The question here is at which biaxial strain in the plane normal to [111] the shortest interatomic distance of BN (zinc blende) reaches 1.531 Å, within 0.002 Å. We answer it with r2SCAN calculations in the unnamed code. Only the following settings are available for runs: -2.5, -2.08, -1.67, -1.25, -0.83, -0.42 and 0 %.

To begin, we calculate at 0 %. The result is 1.563 Å. The result so far is too high. Since stretching a crystal usually moves its atoms apart, the next run moves to −1.25 %, which gives 1.546 Å. A straight line through the last two runs reaches the target at about −2.35 %. The nearest available setting is −2.5 %, which gives 1.530 Å. This meets the target within the tolerance. The search took three runs in total.